Among 15 crystals that contain germanium, we look for one with a mean nearest-neighbour distance of 2.914 Å, to within 0.020 Å. Each candidate is calculated in turn with PET-OMat-S, using UPET 0.3.1. We already know the mean atomic mass of all candidates, as follows.

| candidate | structure | mean atomic mass (u) |
|---|---|---|
| NiIrGe | P4/nmm | 107.8 |
| Ni4SiGe3 | P2_1/m | 60.1 |
| TlGeI3 | R3m | 131.5 |
| KGe2BiP4 | I-4 | 64.7 |
| Ni2Pt2Si3Ge | Pm | 83.1 |
| Ta2PtWGe4 | Pm | 128.9 |
| Ba2Si3Ge | Imm2 | 71.9 |
| SiGe15 | P3m1 | 69.8 |
| YRu2Ge2 | I4/mmm | 87.3 |
| Co3Ni4Ge4 | P3m1 | 63.8 |
| Mn3Ni3Ge2 | Amm2 | 60.8 |
| Ge7Sn5 | P3 | 91.8 |
| HfGeO4 | Pmn2_1 | 52.5 |
| Ni8Si5Ge3 | Cm | 51.7 |
| TaGe | P6_3/mmc | 126.8 |

For crystals that contain germanium, earlier results suggest that where the mean atomic mass is higher, the mean nearest-neighbour distance is mostly larger as well. That points us toward the next candidate.

For TaGe, the first candidate, the mean nearest-neighbour distance is 2.562 Å.

The value falls short, so we go to TlGeI3, whose mean atomic mass of 131.5 u is higher. We obtain 2.910 Å.

With this crystal the target of 2.914 Å is met, and the search ends after two runs.